The search is for a crystal among 12 crystals that contain palladium whose volume per atom is 12.6 Å³ within 0.4 Å³. Calculations with PET-OMat-S in UPET are done for one candidate at a time. For each candidate, the mean atomic mass is already available:

| candidate | structure | mean atomic mass (u) |
|---|---|---|
| Co3PdSi4 | Pm | 49 |
| AuPdSn6Bi2 | P2 | 143 |
| MnFe3Ni2Pd2 | P4mm | 69 |
| Fe5Pd3Rh2 | P4/mmm | 80 |
| Pd2Pt6Si7Ge | Pm | 103 |
| BaNiPdAs2 | P2_1/m | 90 |
| Co4Pd | I4/mmm | 68 |
| Al4Pd | Ccce | 43 |
| CePdAs | P6_3/mmc | 107 |
| NiPdPt2 | Pmmm | 139 |
| Ni2PdPt | R-3m | 105 |
| Fe2Co3Ni3Pd | P31m | 63 |

Since earlier results for crystals that contain palladium show that a larger volume per atom is mostly found together with a higher mean atomic mass, the candidates were chosen accordingly.

The search begins with NiPdPt2. Its volume per atom comes out as 14.4 Å³. This is too high, so a crystal with a lower mean atomic mass is taken next: Ni2PdPt, with a mean atomic mass of 105 u. It gives 13.4 Å³. The linear estimate based on the last two points gives a mean atomic mass of about 78 u. Among the candidates not yet calculated, Fe5Pd3Rh2 is closest at 80 u. It gives 13.6 Å³. The rule of thumb fails for Fe5Pd3Rh2, whose result is further from the target. This shows that mean atomic mass is not the whole story, and the search continues. As the result is above the target, Co4Pd was chosen next for its lower mean atomic mass (68 u). This gives 11.8 Å³. A straight line through the last two results puts the target at a mean atomic mass of about 73 u. Of the remaining candidates, MnFe3Ni2Pd2 comes nearest (69 u), and it gives 12.8 Å³. The target is met by MnFe3Ni2Pd2, which gives 12.8 Å³. In total, five runs were needed.